### LiMg (CsCl type): steering its surface energy with the thickness of a film with (110) faces

Calculations with PBEsol in SIESTA are used to find the thickness of a film with (110) faces at which the surface energy of LiMg (CsCl type) comes to 0.814 J/m², within 0.003 J/m². The available runs cover 4.8, 9.7, 14.5 and 19.4 Å and nothing in between.

A first run at 19.4 Å returns 0.819 J/m².

An extreme setting was tried first, and the result was too high. The settings on the far side of it do not exist, so the search turns to 14.5 Å. This run gives 0.812 J/m². This is within tolerance, so 14.5 Å is the answer, giving 0.812 J/m² after two runs.